My question here is which of 9 films with (001) faces that contain platinum reaches a surface energy of 1.76 J/m², with a tolerance of 0.04 J/m². I answered it by calculating candidates one after another with EAM in LAMMPS.

The following table summarises the mean nearest-neighbour distance of each candidate, taken from calculations carried out earlier.

```
candidate      crystal structure    film  mean nearest-neighbour distance (Å)
Ag2Pt3(001)                 C2/m   9.0 Å                                 2.72
Pt2Mo(001)                  Immm   8.3 Å                                 2.67
Au8Pt(001)                I4/mmm   6.1 Å                                 2.76
Pd3Pt2(001)                 Immm  20.9 Å                                 2.71
Ni3CuPt2(001)               P2/m  18.7 Å                                 2.52
Al2Cu2Pt(001)               C2/m   4.5 Å                                 2.58
CoNiPt(001)                 P2/m   6.4 Å                                 2.50
Fe2CoPt(001)                Cmcm   4.1 Å                                 2.47
Pd2Pt3(001)                 C2/m  13.1 Å                                 2.71
```

In earlier results for films with (001) faces that contain platinum, the mean nearest-neighbour distance and the surface energy have mostly moved in opposite directions, a larger mean nearest-neighbour distance going with a lower surface energy. I follow this trend in picking the next candidate.

1. For Fe2CoPt(001), the first candidate, I obtain 2.32 J/m².
2. Since the value exceeds the target, the next candidate should have a larger mean nearest-neighbour distance. I chose Al2Cu2Pt(001) (2.58 Å) and obtained 1.73 J/m².

This crystal is the one sought, and two runs were enough to find it.